### Finding the biaxial strain in the (0001) plane that gives Ir (hcp) a target mean nearest-neighbour distance

At which biaxial strain in the (0001) plane does the mean nearest-neighbour distance of Ir (hcp) come to 2.6504 Å, within 0.0050 Å? To answer this, PBEsol calculations are run in Quantum ESPRESSO at several settings. Only the settings -3, -2, -1 and 0 % can be computed.

The search starts at −3 %, where the result is 2.6376 Å. Because stretching a crystal usually moves its atoms apart, and the value so far is too low, the workflow moves to −1 %. This run gives 2.6920 Å. The target lies between the results at −3 % and −1 %, so the next run is at −2 %, between the two. It gives 2.6648 Å. No available setting meets the tolerance. The neighbouring settings −3 % and −2 % give results on either side of 2.6504 Å, and of the two, −3 % comes closest with 2.6376 Å. Interpolating linearly between them places the target near −2.5 %.